Sought is the crystal among 8 crystals that contain silicon with a formation energy of 0.4958 eV/atom, within 0.0200 eV/atom. The formation energy is calculated one candidate at a time with PBE in SIESTA 5.4.2.

The table below lists the volume per atom of every candidate, as obtained in earlier calculations.

```
candidate     structure  volume per atom (Å³)
Ni3RuSiGe3           Pm                  13.9
NiIrSiGe         P2_1/m                  14.4
HfCo2Si2         I4/mmm                  13.4
ZrTiSi2            Pmmn                  16.8
Nb2Si2Ge3C         Amm2                  19.3
NiPd2PtSiGe3         Pm                  15.8
Mg4HfSiO8         F-43m                  10.9
Hf2TaVSi4          Pmmm                  16.1
```

Earlier results for crystals that contain silicon show that those with a larger volume per atom mostly have a higher formation energy. This is used to guide the choice of candidates.

A formation energy of −0.2967 eV/atom is obtained for Ni3RuSiGe3, the first candidate.

The result is too low. Hf2TaVSi4, whose volume per atom is larger at 16.1 Å³, follows and gives −0.3202 eV/atom.

The result for Hf2TaVSi4 moved away from the target, against the rule of thumb, so the volume per atom is not all that counts. The search is continued. Since the value is too low, Nb2Si2Ge3C is calculated next for its larger volume per atom of 19.3 Å³. The result is 0.4859 eV/atom.

With three runs made in total, this crystal is identified as the one sought.